## Finding the biaxial strain in the (001) plane at which ZrHfNb2N4 (Pmm2) reaches a target mean nearest-neighbour distance

We want a mean nearest-neighbour distance of 2.222 Å for ZrHfNb2N4 (Pmm2), within 0.001 Å. The setting to change is the biaxial strain in the (001) plane. All runs are PBEsol calculations in VASP. The choice is limited to -2, -1, 0, +1 and +2 %. A run at a setting in between is not possible.

The first setting is 0 %. It gives 2.217 Å. The last run gives a value that is too low. The next setting follows from the fact that stretching a crystal usually moves its atoms apart. It is +2 %, and it gives 2.224 Å. By a straight line through the last two runs, the target lies near +1.4 %. The nearest setting is +1 %. It yields 2.222 Å. The result lies within the tolerance of the target value. We stop.